The task is to find, among 9 crystals that contain aluminium, one with a formation energy of −0.34 eV/atom to within 0.04 eV/atom. I run PBEsol in VASP for one candidate after another.

I list below the known mean nearest-neighbour distance of the candidates, as obtained in earlier calculations.

```json
[
  {"candidate": "TaCrAlC", "structure": "P6_3mc", "mean nearest-neighbour distance (Å)": 2.1837},
  {"candidate": "Al4BiSb3", "structure": "Cm", "mean nearest-neighbour distance (Å)": 2.6776},
  {"candidate": "Al3In3As5P", "structure": "Cm", "mean nearest-neighbour distance (Å)": 2.4904},
  {"candidate": "Al6AsN5", "structure": "P31m", "mean nearest-neighbour distance (Å)": 1.9396},
  {"candidate": "SrAlSiH", "structure": "P3m1", "mean nearest-neighbour distance (Å)": 2.1160},
  {"candidate": "AlGa2In3P6", "structure": "P3m1", "mean nearest-neighbour distance (Å)": 2.4167},
  {"candidate": "Sc3AlO6", "structure": "R32", "mean nearest-neighbour distance (Å)": 1.9786},
  {"candidate": "Al2CoNi", "structure": "Cmmm", "mean nearest-neighbour distance (Å)": 2.4577},
  {"candidate": "Al4AuPd", "structure": "Cccm", "mean nearest-neighbour distance (Å)": 2.6353}
]
```

For crystals that contain aluminium, earlier results link a larger mean nearest-neighbour distance to a higher formation energy in most cases. I pick candidates with this in mind.

First I calculate Al2CoNi and get −0.64 eV/atom. The result is below the target. Next is Al3In3As5P, with a larger mean nearest-neighbour distance of 2.4904 Å, which gives −0.31 eV/atom. That matches the target of −0.34 eV/atom within the tolerance, and I stop after two runs.